Which of the crystals of four elements has the volume per atom we want

The goal is to find, among 15 crystals of four elements, one with a volume per atom of 12.20 Å³ to within 0.30 Å³. We compute the volume per atom candidate by candidate, using PBE+U in VASP.

Already known for each candidate is its mean atomic mass, shown below.

```json
[
  {"candidate": "Cr3AgO2F6", "structure": "P2_1/c", "mean atomic mass (u)": 34},
  {"candidate": "Na4Li3Mn5O12", "structure": "C2/m", "mean atomic mass (u)": 24},
  {"candidate": "Ta2Zn2Co2O9", "structure": "P-3c1", "mean atomic mass (u)": 50},
  {"candidate": "CsVMoO6", "structure": "Imma", "mean atomic mass (u)": 42},
  {"candidate": "K2MgVF7", "structure": "Imma", "mean atomic mass (u)": 26},
  {"candidate": "Rb2CrAgF6", "structure": "Fm-3m", "mean atomic mass (u)": 44},
  {"candidate": "YCr2AgO6", "structure": "Pmn2_1", "mean atomic mass (u)": 40},
  {"candidate": "BaFe2N2O8", "structure": "P1", "mean atomic mass (u)": 31},
  {"candidate": "Ca9EuZn5As10", "structure": "Cm", "mean atomic mass (u)": 64},
  {"candidate": "Li3Co4WO8", "structure": "C2/m", "mean atomic mass (u)": 36},
  {"candidate": "Na2V2NiO7", "structure": "P1", "mean atomic mass (u)": 27},
  {"candidate": "KCoPtF5", "structure": "Imma", "mean atomic mass (u)": 49},
  {"candidate": "GdHoPd8C2", "structure": "P6/mmm", "mean atomic mass (u)": 100},
  {"candidate": "FeAgGeO4", "structure": "P6_222", "mean atomic mass (u)": 43},
  {"candidate": "Na3NiP2O8", "structure": "C2/c", "mean atomic mass (u)": 23}
]
```

Earlier results for crystals of four elements show that those with a higher mean atomic mass mostly have a larger volume per atom, so we use that to choose.

First up is BaFe2N2O8, at 11.53 Å³.

The result lies below the target. The next candidate therefore has a higher mean atomic mass, namely Cr3AgO2F6 at 34 u, and gives 12.30 Å³.

So this is the crystal we were looking for.